## Finding a crystal with a chosen band gap among crystals of space group I-4

Out of 9 crystals of space group I-4, the goal is one with a band gap of 2.850 eV, within 0.080 eV. Candidates are calculated one after another with PBEsol in GPAW. From earlier calculations we already know the volume per atom of each candidate:

| candidate | volume per atom (Å³) |
|---|---|
| YV2BiO8 | 12.079 |
| Zn2AlCuTe4 | 27.330 |
| MgAg2GeTe4 | 30.900 |
| ScNO4 | 10.037 |
| GaAsS4 | 23.335 |
| Zn4SiSnO8 | 12.335 |
| AlGaIn2Sb4 | 31.363 |
| MgCuAgSiS4 | 19.684 |
| GaAg2BSe4 | 21.485 |

Looking at earlier results for crystals of space group I-4, the ones with a larger volume per atom mostly show a smaller band gap, so the volume per atom serves as a guide in the choice.

I started with MgAg2GeTe4, which gives 0.220 eV.

We are below the target, so I chose YV2BiO8, which has a smaller volume per atom (12.079 Å³). The calculation gives 2.323 eV.

The result is below the target, so I moved to a crystal with a smaller volume per atom, namely ScNO4 (10.037 Å³). That gives 2.887 eV.

So this crystal is the one, found after three runs.